For ZnO (zinc blende), the pressure giving a density of 5.997 g/cm³ within 0.010 g/cm³ is sought through PBEsol calculations in VASP. We considered exclusively the values 0, 2, 4 and 8 GPa.

A first calculation at 2 GPa returns 5.782 g/cm³.
The value so far is too low. Since pressure raises the density, the next run uses 8 GPa and gives 5.992 g/cm³.
The search ends at 8 GPa with 5.992 g/cm³, after two runs.